Among 9 crystals of space group R3m that contain phosphorus, one with a volume per atom of 21.679 Å³, within 0.500 Å³, is sought. The volume per atom is calculated for one candidate at a time at the PBE+D3(BJ) level with GPAW. Known values of the mean atomic mass are given for all candidates in the following table.

| candidate | mean atomic mass (u) |
|---|---|
| Hg2PI | 139.76 |
| MgCuPCl | 38.57 |
| LuTlPI | 134.31 |
| Cd2PI | 95.67 |
| Mg2PCl | 28.76 |
| LiInPCl | 47.05 |
| Mg2PI | 51.62 |
| AlAgPCl | 50.32 |
| MnZnPCl | 46.69 |

For crystals of space group R3m that contain phosphorus, it is known from earlier results that the volume per atom is mostly larger where the mean atomic mass is higher. This relation is applied when candidates are chosen. LuTlPI is calculated first and gives 29.928 Å³. A lower mean atomic mass is sought next because the value is too high, and AlAgPCl, with a mean atomic mass of 50.32 u, gives 18.996 Å³. Since this result is too low, a crystal with a higher mean atomic mass is selected next: Mg2PI, with 51.62 u, which gives 29.048 Å³. The wanted crystal could not be located among the candidates examined. It is inferred from the results and the governing rule that its mean atomic mass lies between 50.32 u and 51.62 u, a range in which no untried candidate is found. Across the three runs performed, the closest value, 18.996 Å³, was computed for AlAgPCl.